## Searching over the share of Sr replaced by Ca for a wanted density of SrO (rock salt)

We look for the share of Sr replaced by Ca at which SrO (rock salt) has a density of 5.1 g/cm³. A result within 0.1 g/cm³ of this counts as a match. All runs use OFR2 in VASP. Before we look for an answer, keep in mind that calculations can only be run at a fixed set of settings, namely 0, 25, 50, 75 and 100 %.

The first run, at 100 %, gives 3.4 g/cm³.

With 50 %, the next run gives 4.3 g/cm³. We chose this setting because the first run, made at one end of the range, gave a value that was too low, which leaves only the settings on one side.

The last two runs define a straight line, and that line reaches the target near 6 %. The closest setting on offer is 0 %. It gives 5.1 g/cm³.

That result lies within the tolerance, and we can stop here. The search took three runs.

The table below lists every run described above, in the order in which it was made.

```
share replaced (%)  density (g/cm³)
100                             3.4
50                              4.3
0                               5.1
```